Worked example: which biaxial strain in the (001) plane yields the wanted mean nearest-neighbour distance for Zr2N2O (P2_1/m)

We want the biaxial strain in the (001) plane at which Zr2N2O (P2_1/m) has a mean nearest-neighbour distance of 2.1006 Å. A deviation of up to 0.0030 Å is acceptable. The calculations use PET-MAD-S 1.6 in UPET. Runs are possible only at the settings -3, -1.5, 0, +1.5 and +3 %.

The first run is at −3 %. It gives 2.0555 Å. We have a value that is too low. It is known that stretching a crystal usually moves its atoms apart. That points the search toward 0 %. With 0 % we obtain 2.0811 Å. We keep going in the same direction, to +1.5 %. The value there is 2.0951 Å. The value moved toward the target without reaching it. So we go further, to +3 %. The result is 2.1099 Å. No available setting meets the tolerance. The target 2.1006 Å falls between the results for +1.5 % and +3 %, which are neighbours. We report +1.5 % as the closest, giving 2.0951 Å. Linear interpolation puts the target near +2.1 %.